Among 12 crystals that contain magnesium, one with a minimum direct gap of 2.72 eV, within 0.10 eV, is sought. Calculations with LDA in ABINIT 10.8.3 are run one candidate at a time. Relaxation of the structures was done earlier, with r2SCAN.

For each candidate, the known mean atomic mass is shown in the table.

```
candidate,structure,mean atomic mass (u)
MgZnO2,P-4m2,30.42
Mg4TiSiO8,F-43m,21.51
MgO,rock salt,20.15
MgHfZnSnO6,R3,48.29
Mg4HfSiO8,F-43m,30.84
MgGeN2,R-3m,31.24
Mg3SeS2,P3m1,36.00
MgGeO2,R-3m,32.23
Mg2TeSe,R-3m,63.80
Mg3ZnSe4,P-43m,56.77
Mg5Se4S,Immm,46.95
Mg3ZnO4,P-43m,25.29
```

Earlier results for crystals that contain magnesium show a trend. Those with a higher mean atomic mass mostly have a smaller minimum direct gap. We use this to guide the choice.

1. We start with Mg5Se4S, which gives 1.66 eV.
2. The value falls short of the target. Mg3SeS2, whose mean atomic mass is lower at 36.00 u, is calculated next. It gives 2.50 eV.
3. Joining the last two results by a straight line points to a mean atomic mass near 33.13 u. MgGeO2 is nearest among those left, with 32.23 u, and gives 1.48 eV.
4. Against the rule of thumb, MgGeO2 gives a value further from the target. The mean atomic mass does not tell the whole story. We continue. Since the value is too low, we move to a lower mean atomic mass. The candidate is MgO (20.15 u), which gives 4.81 eV.
5. A straight line through the last two points suggests a mean atomic mass of about 27.73 u. The candidate left that comes nearest is Mg3ZnO4, with 25.29 u. It gives 2.74 eV.

This is the crystal we were looking for. No more candidates are needed.